r2SCAN calculations in the unnamed code are used to find the biaxial strain in the (0001) plane at which HfMoN2 (P-6m2) has a density of 11.88 g/cm³, to within 0.02 g/cm³. Calculations can be done at -2, -1, 0, +1 and +2 % only.

Starting at 0 %, the result is 11.65 g/cm³.
Current value: too low. It is known that stretching a crystal usually lowers its density. This points to -2 % as the next setting, and it gives 11.88 g/cm³.
Within tolerance at -2 % (11.88 g/cm³). Total: two runs.